Finding the biaxial strain in the (0001) plane that gives Al2GaAs3 (P3m1) a target maximum zone-centre phonon frequency without LO shift

The goal is the biaxial strain in the (0001) plane that brings the maximum zone-centre phonon frequency without LO shift of Al2GaAs3 (P3m1) to 388.81 cm⁻¹, within 0.90 cm⁻¹. We calculate with r2SCAN in GPAW. For this question, the data set offers runs at -2.4, -1.2, 0, +1.2 and +2.4 % and nowhere else.

We start at 0 % and obtain 378.21 cm⁻¹.

The value lies below the target. A single run cannot tell the direction, so we try +2.4 % next and obtain 371.27 cm⁻¹.

From a linear estimate through the last two points, the target lies near -3.7 %. We take -2.4 %, the nearest setting, and get 389.05 cm⁻¹.

With this result inside the tolerance, the search is complete.